**A target band gap among crystals of space group Ima2**

Among 9 crystals of space group Ima2, we look for one with a band gap of 0.604 eV, within 0.100 eV. Each candidate is calculated in turn, using LDA in GPAW. Structural relaxation was carried out earlier with PBEsol and not repeated for these calculations. The table below gives the known mean atomic mass of each candidate.

| candidate | mean atomic mass (u) |
|---|---|
| FePtB | 87.2 |
| GaBSO2 | 28.9 |
| ZnGeN2 | 41.5 |
| FeNiB | 41.8 |
| GaAlN2 | 31.2 |
| GaAlAs2 | 61.6 |
| ZrWC | 95.7 |
| Sn2SeS3 | 68.8 |
| SiO2 | 20.0 |

For crystals of space group Ima2, previous results suggest that the band gap is mostly smaller where the mean atomic mass is higher. The choice is guided by this.

1. The search begins with SiO2, which gives 5.599 eV.
2. Too high. The next candidate, FePtB, has a higher mean atomic mass (87.2 u) and gives 0.000 eV.
3. The result lies below the target. We therefore move to Sn2SeS3, with a lower mean atomic mass of 68.8 u, and obtain 0.583 eV.

So this crystal is the answer, matching 0.604 eV closely enough.